## Setting the strain along [111] under uniaxial stress to match a wanted mean nearest-neighbour distance for WMo (CsCl type)

At what strain along [111] under uniaxial stress does WMo (CsCl type) reach a mean nearest-neighbour distance of 2.6240 Å, to within 0.0060 Å? To find out, we run PBE calculations in CP2K 2026.2 at several settings. Calculations are possible at -4.5, -3, -1.5 and 0 %, and at no other settings.

Running at 0 % first, we obtain 2.7470 Å. We know that stretching a crystal usually moves its atoms apart. With the current value too high, the workflow steps to -3 % and obtains 2.6645 Å.

The last two results, joined by a straight line, point to about -4.5 %. Running at the nearest available setting, -4.5 %, gives 2.6233 Å. This is within the tolerance of the target, so the search stops here.